At which thickness of a film with (110) faces does the band gap of Li2O (antifluorite) reach 3.423 eV, within 0.006 eV? We answer this with PBE calculations in Quantum ESPRESSO. Only 4.9, 8.2, 11.5 and 14.7 Å can be chosen as settings for a run.

Our first calculation is at 4.9 Å. It gives 2.970 eV. The first run used a setting at one end of the range, and its value came out too low. That leaves only settings on one side, so the next run uses 8.2 Å, which gives 3.333 eV. That step helped but did not reach the target, so we continue to 11.5 Å and get 3.412 eV. Right direction, not yet far enough. Going on to 14.7 Å gives 3.426 eV. Since this lies within the tolerance, we stop here.